I looked for the biaxial strain in its plane at which the maximum zone-centre phonon frequency without LO shift of AlSe (single layer) hits 427.20 cm⁻¹ (tolerance 0.80 cm⁻¹), using MACE-MPA-0 in MACE. Runs are only available at -2, -1, 0, +1 and +2 %.

I started at 0 % and got 420.61 cm⁻¹. That falls short, and the direction isn't clear from one run. At +2 % I get 412.40 cm⁻¹.

Drawing a straight line through the last two results gives about -1.6 %. At -2 %, the closest setting, the result is 427.47 cm⁻¹. That is within the tolerance, so the search stops here.